The task: find the share of Na replaced by K at which Na3SbS4 (I-43m) has a formation energy of -0.956 eV/atom, within 0.007 eV/atom. We calculate with r2SCAN in the unnamed code. Runs are available at 0, 33.3, 66.7 and 100 % and at no other setting, so the answer must be one of these.

We begin at 66.7 %, which gives -1.050 eV/atom.

The value lies below the target. A single run gives no direction, so we add a second run at 33.3 %, which gives -1.003 eV/atom.

The direction is right and the step too short, so we continue to 0 % and obtain -0.953 eV/atom.

This is within the tolerance, so the search stops here.

Here are all the runs from this section, in the order we carried them out.

```
share replaced (%)	formation energy (eV/atom)
66.7	-1.050
33.3	-1.003
0	-0.953
```